Selecting one of the crystals that contain nickel by basal-plane product of resistivity and mean free path

The aim was to find, among 16 crystals that contain nickel, one whose basal-plane product of resistivity and mean free path is 11.349 ×10⁻¹⁶ Ω m² to within 0.300 ×10⁻¹⁶ Ω m². I used PBEsol in VASP and calculated one candidate at a time. Earlier calculations give the volume per atom of all candidates, as listed below.

```
candidate   structure  volume per atom (Å³)
MnCoNiPd         P4mm                12.258
NiAuSn2         P-3m1                19.217
In2Ni3Au       P6/mmm                16.337
FeNi           P4/mmm                10.753
Al2NiCu2          R3m                12.545
FeNiIr2         P-6m2                12.468
In2Ni2SnSb      P-4m2                19.639
CoNi2Cu         I-4m2                10.609
NiRhRu           I4mm                12.500
Al2NiRu        P4/mmm                12.534
Al2NiPt        P4/mmm                13.024
Sr2NiCuAs2      P-6m2                21.413
FeCo2Ni          P3m1                10.533
NiIr           P4/mmm                12.293
TaNi3          I4/mmm                11.899
Al3Ni2Ru        P-3m1                12.268
```

I relied on a trend seen in earlier results for crystals that contain nickel: where the volume per atom is larger, the basal-plane product of resistivity and mean free path is mostly larger as well. I started with CoNi2Cu, which gives 6.084 ×10⁻¹⁶ Ω m². That is too low, so I turned next to a crystal with a larger volume per atom: In2Ni3Au, whose volume per atom is 16.337 Å³. It gives 11.497 ×10⁻¹⁶ Ω m². So this is the crystal that the search was meant to find, reached after two runs.